Screening crystals that contain potassium by band gap

The runs below search 8 crystals that contain potassium for one with a band gap of 1.55 eV, within 0.10 eV. Candidates are taken in turn, and each is calculated with SCAN in VASP 6.6.1.

Earlier calculations supply the mean nearest-neighbour distance of the candidates, and the table below gathers these values.

\begin{tabular}{lr}
\hline
candidate & mean nearest-neighbour distance (Å) \\
\hline
KGaHg2 (F-43m) & 3.224 \\
KNa3Te2 (P-4m2) & 3.217 \\
KMnSb (P4/nmm) & 3.026 \\
KLaTi2O6 (Amm2) & 2.082 \\
K2SnCl6 (P2\_1/c) & 2.606 \\
KGaSiO4 (P6\_3) & 1.834 \\
K2PbPBr (Cmmm) & 2.982 \\
KAgI2 (P-3m1) & 3.191 \\
\hline
\end{tabular}

In earlier results for crystals that contain potassium, a smaller band gap mostly appears together with a larger mean nearest-neighbour distance, and the search used this relation to decide which candidates to calculate.

1. For K2SnCl6, the first crystal tried, the result is 3.39 eV.
2. The result is too high. A crystal with a larger mean nearest-neighbour distance is chosen next, namely KNa3Te2, with 3.217 Å, and the calculation gives 2.54 eV.
3. To bring the value down, the search turns to KGaHg2, which has a larger mean nearest-neighbour distance of 3.224 Å. Its result is 0.00 eV.

The search therefore closed without finding a suitable crystal. Both the rule that guided it and the values obtained so far suggest a mean nearest-neighbour distance between 3.217 Å and 3.224 Å, yet none of the candidates still untried lies within those bounds. The value for KNa3Te2, 2.54 eV, was the closest one reached.